Our goal is a band gap of 1.24 eV for Ti2SnPbO6 (P4/mmm), within 0.01 eV, and the setting we can change is the pressure. We find it by running PBE calculations in SIESTA 5.4.2. Before we look for an answer, keep in mind that calculations can only be run at a fixed set of settings, namely 0, 3, 6 and 9 GPa.

We begin at 0 GPa. This first run gives 1.29 eV.

A value that is too high at an extreme setting narrows the search a good deal: only the settings on one side are left. Following this, we move on to 6 GPa. The calculation gives 1.23 eV.

That result lies within the tolerance, and we can stop here. The search took two runs.